Mercury-doped crystals that contain phosphorus: crystal with a given change in volume per atom

Target: a change in volume per atom of 1.3 % within 0.2 %. Candidates: 8 mercury-doped crystals that contain phosphorus. Calculations: r2SCAN, VASP, one at a time. The distance to the site's neighbours of each candidate is known from earlier calculations:

```json
[
  {"candidate": "InP", "crystal structure": "zinc blende", "defect": "Hg-doped, cell of 32 atoms", "mean distance to neighbours (Å)": 2.553},
  {"candidate": "Al6GaSbP6", "crystal structure": "R3m", "defect": "Hg-doped, cell of 42 atoms", "mean distance to neighbours (Å)": 2.642},
  {"candidate": "B6P5N", "crystal structure": "Cm", "defect": "Hg-doped, cell of 48 atoms", "mean distance to neighbours (Å)": 2.198},
  {"candidate": "AlIn3P4", "crystal structure": "P-43m", "defect": "Hg-doped, cell of 32 atoms", "mean distance to neighbours (Å)": 2.551},
  {"candidate": "Cu3PTe4", "crystal structure": "I-42m", "defect": "Hg-doped, cell of 32 atoms", "mean distance to neighbours (Å)": 2.832},
  {"candidate": "BPO4", "crystal structure": "I-4", "defect": "Hg-doped, cell of 48 atoms", "mean distance to neighbours (Å)": 2.109},
  {"candidate": "AlGa2InP4", "crystal structure": "P-42m", "defect": "Hg-doped, cell of 32 atoms", "mean distance to neighbours (Å)": 2.533},
  {"candidate": "Ga2In2As3P", "crystal structure": "R3m", "defect": "Hg-doped, cell of 32 atoms", "mean distance to neighbours (Å)": 2.582}
]
```

Trend for mercury-doped crystals that contain phosphorus from earlier results: larger distance to the site's neighbours, mostly smaller change in volume per atom. The candidates are chosen accordingly.

Run 1, Hg-doped BPO4: 5.1 %. Since the last result is too high, the next candidate has a larger distance to the site's neighbours: Hg-doped Ga2In2As3P, at 2.582 Å, giving -0.3 %. Since the last result is too low, the next candidate has a smaller distance to the site's neighbours: Hg-doped AlGa2InP4, at 2.533 Å, giving 1.2 %. This crystal is the one sought, and the search ends.